We determine the strain along [010] under uniaxial stress at which the minimum direct gap of YScIn2N4 (Fmmm) reaches 1.051 eV within 0.006 eV, using vdW-DF calculations in SIESTA. We considered exclusively the values -1.5, 0, +1.5 and +3 %.

The first run, at 0 %, gives 1.093 eV.

The value exceeds the target. Since a single run gives no direction, we try +1.5 % next, obtaining 1.052 eV.

This value is within the tolerance, and the search stops here after two runs.